The question is simple to state: what pressure gives NaHf2BiO6 (P4/mmm) a lattice parameter c of 8.160 Å, to within 0.010 Å? Calculations with PBEsol in GPAW provide the answer. The settings at which I am able to carry out runs are 0, 5, 10 and 20 GPa.

I start with a run at 0 GPa and obtain 8.216 Å.

My result is too high at this point. Since pressure usually shortens the lattice parameters, the next setting should be 10 GPa. It gives 8.107 Å.

Fitting a straight line through the two latest runs, I estimate 5.1 GPa. At 5 GPa, the closest setting available, the value is 8.158 Å.

With this I have reached 8.160 Å within the tolerance, after three runs in all.